Using Stillinger-Weber in LAMMPS, the share of Cd replaced by Zn was adjusted from run to run to bring the mean nearest-neighbour distance of Cd5HgS6 (Pm) to 2.460 Å, within 0.009 Å. The available settings are limited to 0, 20, 60, 80 and 100 %.

Run 1 is at 0 % and gives 2.527 Å. The first run used a setting at one end of the available range, and its value was too high. Only settings on one side therefore remain, and the next is 20 %, which gives 2.465 Å. This meets the target within the tolerance, and the search finished after two runs.